Searching films that contain selenium for a target electron affinity

Which of 15 films that contain selenium reaches an electron affinity of 3.99 eV, to within 0.03 eV? Candidates are calculated in turn with HSEsol in VASP. Before these calculations, the geometries were relaxed with PBE. The following table collects the band gap of each candidate from earlier calculations.

```
candidate,crystal structure,film,band gap (eV)
Cu6Ag2SeO3(0001),–,"12 Å, Se at the surface",2.14
Hg2SeS(11-20),P3m1,8.7 Å,1.57
Zn2SeS(10-10),P6_3mc,10.3 Å,2.34
Bi2SeO2(101),I4/mmm,3.7 Å,2.36
Sb2Te2Se(010),Cm,8.4 Å,1.39
Cd2SeS(11-20),P3m1,6.4 Å,2.71
Mg4Te3Se(010),Cm,11.3 Å,3.19
MgCdSe2(11-20),P3m1,8.6 Å,2.90
Si5Se2O8(001),–,"9 Å, Se at the surface",3.49
Zn3Se2S(10-10),P6_3mc,3.4 Å,3.33
SnPb4SeS4(100),I4mm,6.4 Å,0.83
SnPb2SeS2(11-20),P3m1,6.4 Å,0.89
CuBiSeO(100),P4/nmm,7.9 Å,1.19
BiSeI(010),Pnma,8.4 Å,2.59
Sn2Sb2Se5(010),Cm,5.9 Å,1.79
```

For films that contain selenium, earlier results link a larger band gap with a smaller electron affinity in most cases, which indicates where to look next. BiSeI(010) comes first and gives 3.78 eV. The next candidate, Cu6Ag2SeO3(0001), has a smaller band gap of 2.14 eV, chosen because the last result was too low. Its result is 3.89 eV. Following a straight line through the two latest results, the target lies at a band gap near 1.73 eV, so Sn2Sb2Se5(010) (1.79 eV), the nearest remaining candidate, is tried and gives 3.58 eV. With Sn2Sb2Se5(010), the result moved the wrong way, a sign that the band gap does not determine everything. The search proceeds nonetheless. Since the result falls short of the target, the next choice is SnPb2SeS2(11-20), whose band gap of 0.89 eV is smaller. It yields 3.83 eV. A value that is too low calls for a smaller band gap, so SnPb4SeS4(100), whose band gap is 0.83 eV, is calculated next, giving 3.98 eV. The search therefore ends here, with this crystal as the one sought.